## Selecting a crystal by transverse speed of sound from crystals of space group I-4m2

Among 11 crystals of space group I-4m2, we look for one whose transverse speed of sound equals 3.334 km/s, within 0.070 km/s, calculating one candidate after another with MACE-MPA-0+D3(BJ) in MACE 0.3.16. The mean atomic mass of each candidate is already known and appears in the table below.

| candidate | mean atomic mass (u) |
|---|---|
| ZrHf5Si2O16 | 54 |
| Hf2SiSnO8 | 53 |
| ScTaSi2O8 | 34 |
| ScNbSiGeO8 | 31 |
| AlGa4As5 | 68 |
| In5AsP4 | 77 |
| HfSi2SnO8 | 40 |
| ZrGeO4 | 38 |
| Sc3Ga5N8 | 37 |
| AlGa4Sb5 | 91 |
| Al3AsP2 | 36 |

For crystals of space group I-4m2, earlier results indicate that the mean atomic mass and the transverse speed of sound mostly move in opposite directions. The search therefore picks candidates by their mean atomic mass.

A calculation on AlGa4Sb5 opens the search and returns 2.209 km/s.

The result lies below the target. We move to a lower mean atomic mass and take ZrHf5Si2O16 (54 u), which yields 3.294 km/s.

This meets the target of 3.334 km/s, and the search stops after two runs.